This search targets an effective hole mass of 1.906 mₑ (within 0.040 mₑ) among 9 crystals that contain strontium. I calculate candidates one by one with r2SCAN in the unnamed code. The geometries come from an earlier relaxation with PBE, not from the method used for the properties.

The table gives the minimum direct gap of every candidate, as obtained in earlier calculations.

| candidate | minimum direct gap (eV) |
|---|---|
| SrY4PbO8 (Amm2) | 3.653 |
| SrSc4PbO8 (Amm2) | 3.248 |
| SrTi2SnO6 (R32) | 1.555 |
| Sr2ZrSnO6 (P4/mmm) | 3.453 |
| Sr2TaSbO6 (I4/m) | 2.079 |
| SrPbBi4O8 (Amm2) | 1.711 |
| SrAg4PbO4 (C2) | 2.289 |
| Sr2ZrHfO6 (I4/m) | 4.445 |
| Sr2ZrTiO6 (P4/mmm) | 2.514 |

Among crystals that contain strontium, a larger minimum direct gap has mostly gone with a larger effective hole mass in earlier results, and I rely on this to choose among the candidates. A first calculation for SrAg4PbO4 yields 1.387 mₑ. The result falls short of the target. I therefore choose SrSc4PbO8, whose minimum direct gap is larger at 3.248 eV, and obtain 1.753 mₑ. Drawing a straight line through the two most recent results, I place the target at a minimum direct gap of about 3.649 eV. Among those left, SrY4PbO8 (3.653 eV) lies nearest and gives 1.897 mₑ. The value agrees with 1.906 mₑ within the tolerance, so this crystal is the answer to the search.